This report tracks a search: we vary the biaxial strain in the (0001) plane for Li8HfO6 (R-3) until its band gap reaches 5.40 eV within 0.01 eV, calculating with PBEsol in SIESTA. We restrict the search to -1, 0, +1 and +2 %, since the setup allows runs at these settings only.

At 0 %, the first calculation yields 5.36 eV. We are below the target, but one result cannot show the direction. A second run at +2 % gives 5.18 eV.

The last step goes the wrong way, so we turn to -1 %, on the other side. It gives 5.40 eV. That meets the tolerance, and the search for 5.40 eV ends here.

For reference, the table below gives each run described so far, in the order of execution.

| strain (%) | band gap (eV) |
|---|---|
| 0 | 5.36 |
| 2 | 5.18 |
| -1 | 5.40 |